Which of 11 crystals of space group Cm has a band gap of 1.00 eV, within 0.07 eV? Candidates are calculated one at a time with r2SCAN in VASP. All structures used here had previously been relaxed with PBEsol.

Each candidate is listed below with its known mean atomic mass.

| candidate | mean atomic mass (u) |
|---|---|
| Al5GaAs6 | 54.51 |
| Si5Ge3 | 44.79 |
| Ta3Nb3As2P4 | 91.28 |
| MgGeO3 | 28.99 |
| Ba3SrMg2P3Cl3 | 62.29 |
| ScGaInN3 | 45.25 |
| Ga4AsP3 | 55.84 |
| TiSiSb2O | 67.09 |
| Si4Ge2Pb3C5 | 67.09 |
| Si4Ge5Sn | 59.42 |
| SiGe3Sn2N8 | 42.53 |

For crystals of space group Cm, earlier results indicate that the band gap is mostly smaller when the mean atomic mass is higher. This rule guided the next choice. For the first candidate, Ta3Nb3As2P4, the result is 0.00 eV. The result is too low, so a crystal with a lower mean atomic mass is chosen next: TiSiSb2O, with 67.09 u. It gives 0.00 eV. Since the value is too low, the next candidate should have a lower mean atomic mass. Si5Ge3 (44.79 u) is chosen and gives 0.74 eV. A straight line through the last two results puts the target at a mean atomic mass of about 36.95 u. Of the crystals left, SiGe3Sn2N8 comes nearest, at 42.53 u, and gives 1.56 eV. Based on the results and the rule used to guide the search, the crystal sought should have a mean atomic mass between 42.53 u and 44.79 u. None of the remaining candidates falls within these limits, so the search was stopped. The nearest value came from Si5Ge3 (0.74 eV).